**Tuning the mean nearest-neighbour distance of ZnS (zinc blende) by share of S replaced by Se**

Sought: the share of S replaced by Se at which ZnS (zinc blende) has a mean nearest-neighbour distance of 2.32 Å, within 0.01 Å. Calculated with PBEsol in VASP 6.6.1. The available settings are limited to 0, 25, 50, 75 and 100 %.

First run at 100 %: 2.44 Å. The result of the first run, made at an end of the range, is too high. Only settings on one side are left, and 50 % comes next, giving 2.36 Å.

Taking the last two runs as a straight line, the target falls at about 25 %. The closest setting available, 25 %, yields 2.34 Å. The step moved toward the target but fell short. At 0 % the result is 2.32 Å. This is within the tolerance. The search is complete after four runs.